Searching among crystals that contain mercury for a chosen band gap

There are 10 crystals that contain mercury to choose from, and the target is a band gap of 0.31 eV, within 0.07 eV. Each candidate gets its own LDA calculation in FLEUR. The atoms sit where a prior relaxation with PBEsol placed them. Already on hand for all candidates is the mean atomic mass, given below.

| candidate | mean atomic mass (u) |
|---|---|
| CdHg3Te4 (Cm) | 153 |
| Rb2HgF4 (I4/mmm) | 64 |
| KHgF3 (cubic perovskite) | 59 |
| HgBi2 (Fmmm) | 206 |
| Cs2HgF4 (I4/mmm) | 77 |
| ZnHgTeSe (R3m) | 118 |
| Mg3HgTe3S (P3m1) | 86 |
| Zn2HgS3 (I-4m2) | 71 |
| Mg2HgTe2Se (P3m1) | 97 |
| Cd2HgTe3 (I-4m2) | 135 |

Among crystals that contain mercury, a higher mean atomic mass has mostly gone together with a smaller band gap in earlier results, and that pattern guides the search.

Starting with CdHg3Te4, the calculation gives 0.00 eV. Since the value is below the target, Cd2HgTe3 follows, its mean atomic mass of 135 u being lower. It returns 0.00 eV. To bring the value up, a crystal with a lower mean atomic mass is chosen: ZnHgTeSe, at 118 u. It gives 0.00 eV. Below the target, then. Next in line is Mg2HgTe2Se, chosen for its lower mean atomic mass of 97 u, and it gives 0.28 eV. That matches the target of 0.31 eV, so this crystal is the one sought.